Problem: at which strain along [110] under uniaxial stress does the mean nearest-neighbour distance of RuO2 (rutile) reach 1.9001 Å, within 0.0006 Å? Calculations with GFN1-xTB in tblite answer this. The setting must be one of 0, +0.75, +1.5 and +2.25 %, as no other runs are possible.

Starting at +0.75 %, the result is 1.8912 Å. So far the result is too low, and stretching a crystal usually moves its atoms apart. This points to +2.25 % as the next setting. It gives 1.8999 Å. Since this lies within the tolerance of the target value, no further runs are needed.